Transverse strain of Sr2TiTaO6 (P4/mmm) as a function of strain along [100] under uniaxial stress

We asked at which strain along [100] under uniaxial stress the transverse strain of Sr2TiTaO6 (P4/mmm) reaches 0.36 %, to within 0.07 %, and answered this with MACE-MPA-0 calculations in MACE. Runs could be performed only at -3, -1.5, +1.5 and +3 %.

A first run at +3 % gives -0.66 %. Our value is too low. We know that a crystal that is stretched in one direction usually shrinks across it, so the next setting to try is -1.5 %, and it yields 0.37 %. This value is close enough to the target of 0.36 %, and no further runs are needed. Interpolation between the runs suggests that the value equals 0.36 % at about -1.46 %.